## Target lattice parameter a for V2CoNiSi2 (P-4m2): a search over share of Si replaced by Ge

This workflow looks for the share of Si replaced by Ge that brings the lattice parameter a of V2CoNiSi2 (P-4m2) to 3.9214 Å, allowing a deviation of 0.0030 Å, and answers the question with PBE calculations in the unnamed code. The available settings are 0, 25, 50, 75 and 100 %, and runs at any other setting are not possible.

Starting at 50 %, the workflow obtains 3.8858 Å. This is too low, and a single run does not show which way the setting should move, so a second run follows at 75 %. It gives 3.9025 Å. Since the last change helped but fell short, the setting is pushed further to 100 %. The result there is 3.9193 Å. This result lies within the tolerance around the target of 3.9214 Å, so the search stops here after three runs.